Find the biaxial strain in the (001) plane that brings the minimum direct gap of Li4AlGa3O8 (P1) to 3.62 eV within 0.01 eV. Calculations use PBEsol in VASP. The available settings are -2.4, -1.2, 0, +1.2 and +2.4 %. Runs cannot be performed anywhere else.

Run 1 at +2.4 %: 3.53 eV.

Since the first run was already at an end of the range and came out too low, all remaining settings lie on one side. 0 % is next and gives 3.65 eV.

With the target between the values at 0 % and +2.4 %, we take +1.2 % and find 3.62 eV.

This is within the tolerance of the target, so the search ends here.